The aim was to find the biaxial strain in the (0001) plane at which the minimum direct gap of InGeTe3 (R-3) reached 0.360 eV, within 0.030 eV. This was determined by calculations with r2SCAN in VASP. The calculations used structures that had previously been relaxed with HSE06+D3. The calculations were restricted to -4.5, -3, -1.5 and 0 %, and no other settings were available.

At 0 %, the initial calculation yielded 1.034 eV.

Because the opening run sat at an extreme of the range and its result exceeded the target, the search continued from the one side left open. Setting -3 % was tried next and yielded 0.631 eV.

A straight line through the last two results reached the target at about -5.0 %. The nearest available setting was -4.5 %, which gave 0.354 eV.

This value satisfied the tolerance set for the target, and the search finished after three runs in total.

All runs from the preceding account are collected in the table below, in chronological order.

| strain (%) | minimum direct gap (eV) |
|---|---|
| 0 | 1.034 |
| -3 | 0.631 |
| -4.5 | 0.354 |